# Minimum direct gap screening of crystals that contain molybdenum

The task is to find which of 12 crystals that contain molybdenum has a minimum direct gap of 1.48 eV, within 0.03 eV. We calculate the minimum direct gap one candidate at a time with rev-vdW-DF2 in VASP.

Earlier calculations supply the volume per atom for every candidate. The table collects these values.

```
candidate   structure  volume per atom (Å³)
Mo2SeS3          P3m1                  18.2
MoTeSe            R3m                  22.8
W2Mo2Se7S        P3m1                  20.2
WMoS4           P-3m1                  17.9
W3MoTe8          Pmm2                  25.4
WMo3Te8          Pmm2                  25.4
Mo2Te3Se       P2_1/m                  24.6
WMo3Te2Se6       P3m1                  21.7
WMoSe4             Cc                  20.6
WMoSe4           Pmma                  20.6
W3MoSe8         P-6m2                  20.6
Mo2SeS3            Pm                  18.4
```

Earlier results show a trend within crystals that contain molybdenum. A larger volume per atom mostly comes with a smaller minimum direct gap, which points to the next candidate.

Starting with W3MoTe8, we obtain 0.82 eV.

The result falls short of the target. We move to a smaller volume per atom and take Mo2SeS3 (Pm) (18.4 Å³), which yields 1.47 eV.

That result matches the target within the tolerance, and this crystal is the one the search looks for.